In this section I try to find which of 9 films that contain titanium has a density of states near the Fermi level of 1.32 states/eV per atom to within 0.03 states/eV per atom, calculating the density of states near the Fermi level of one candidate after another with r2SCAN+SOC in the unnamed plane-wave code.

The following table summarises the mean nearest-neighbour distance of each candidate as known from earlier calculations.

| candidate | crystal structure | film | mean nearest-neighbour distance (Å) |
|---|---|---|---|
| Ti3Sn(10-11) | P6_3/mmc | 6.9 Å | 2.707 |
| TiRu2Si(110) | Heusler | 6.3 Å | 2.524 |
| Hf2TiCN2(001) | I4/mmm | 20.6 Å | 2.189 |
| Ti2ReWSi2(10-10) | – | 8 Å, W at the surface | 2.490 |
| Ti2ReMoSi2(10-10) | – | 8 Å, Mo at the surface | 2.481 |
| TiMo8(100) | I4/mmm | 9.4 Å | 2.611 |
| TiReSi(10-10) | – | 8 Å, Re at the surface | 2.480 |
| TiMo(010) | Cmmm | 4.7 Å | 2.632 |
| HfTi4N4(001) | I4/m | 8.4 Å | 2.049 |

Since earlier results for films that contain titanium show that a larger mean nearest-neighbour distance generally comes with a higher density of states near the Fermi level, this was used as a guide in the search.

The search begins with HfTi4N4(001), for which the calculation gives 0.45 states/eV per atom.

Since the result is too low, I chose a crystal with a larger mean nearest-neighbour distance next, namely TiMo8(100) (2.611 Å), and it gives 0.75 states/eV per atom.

Because the last result is too low, Ti3Sn(10-11) was taken next, as its mean nearest-neighbour distance of 2.707 Å is larger, and the calculation gives 1.33 states/eV per atom.

This is close enough to the target of 1.32 states/eV per atom, so this crystal is the one that was sought, found after three runs.